At what biaxial strain in the (10-10) plane is the volume per atom of CdHgS2 (R3m) equal to 25.439 Å³, within 0.030 Å³? We settle this with Stillinger-Weber calculations in LAMMPS 22 Jul 2025. Calculations can be done at -0.75, 0, +0.75 and +1.5 % and at no other settings.

At 0 %, the first result is 24.984 Å³. The current value is too low. From physics, stretching a crystal usually gives it more volume, so the search moves on to +0.75 %. The result is 25.214 Å³. A straight line through the last two runs reaches the target at about +1.48 %. The nearest available setting is +1.5 %, and it gives 25.448 Å³. That meets the target, so we stop after three runs.